I was looking for one among 13 crystals of space group Cm that contain phosphorus with a minimum direct gap of 2.3 eV, to within 0.1 eV. Each candidate was calculated in turn in GPAW 26.7.0 using HSE06@PBE. I used structures that had been relaxed beforehand with r2SCAN.

Here is the mean atomic mass for each candidate, which was known beforehand.

| candidate | mean atomic mass (u) |
|---|---|
| B6P5N | 19 |
| Al4As2PN | 38 |
| AlIn4As4P | 82 |
| Al5AsP4 | 33 |
| In5AsP4 | 77 |
| GaIn3As2P2 | 78 |
| Ga5AsP4 | 55 |
| Al5GaAs2P4 | 40 |
| In4AsP3 | 78 |
| Ga3InAs2P2 | 67 |
| Al8In2Sb5P5 | 60 |
| Al5SbAs5P | 55 |
| Al3Ga2P5 | 38 |

Earlier results for crystals of space group Cm that contain phosphorus showed that those with a higher mean atomic mass mostly had a smaller minimum direct gap, so I used that to guide the choice.

My first pick was Al5AsP4, with a result of 2.5 eV. Too high, so I moved to a higher mean atomic mass and tried Al3Ga2P5, whose mean atomic mass is 38 u. The result was 2.8 eV. The step to Al3Ga2P5 led away from the target, against expectation, so the mean atomic mass did not tell the whole story. The search continued. Since the value was too high, I went for Ga5AsP4, with a higher mean atomic mass of 55 u. It came out at 2.4 eV. The result was within the tolerance, so the search among the crystals ended here after three runs.